For Mg (hcp), which biaxial strain in the (11-20) plane gives a Fermi velocity of 9.434 ×10⁵ m/s, within 0.020 ×10⁵ m/s? I find out by running PBEsol calculations in VASP 6.6.1. Keep in mind that the calculations cover just -2.4, -1.6, -0.8 and 0 %. Values in between were not computed.

I start at 0 % and get 9.939 ×10⁵ m/s. Because the first setting was already the last one available in its direction, a value that is too high leaves me with one side to search. I pick -0.8 % and obtain 9.758 ×10⁵ m/s. According to a linear estimate from the last two runs, about -2.23 % should hit the target. The nearest available choice is -2.4 %. It yields 9.440 ×10⁵ m/s. That meets the target: at -2.4 %, the result is 9.440 ×10⁵ m/s, after three runs in total.